At which share of C replaced by P does the lattice parameter c of TiSiC2 (R3m) come to 16.385 Å, within 0.040 Å? Calculations with r2SCAN, performed in VASP 6.6.1, are used to answer this. Only the following settings can be evaluated: 0, 3.85, 7.14 and 12.5 %.

At 12.5 %, the initial run gives 16.474 Å. With the first run at the limit of the range giving too high a value, the remaining settings all lie on one side of it. Of these, 7.14 % is taken next. The result is 16.263 Å. The target of 16.385 Å lies between the results for the neighbouring settings 7.14 % and 12.5 %, but neither result is within the tolerance. The closest is 12.5 %, with 16.474 Å. A straight line between the two results reaches the target at about 10.2 %.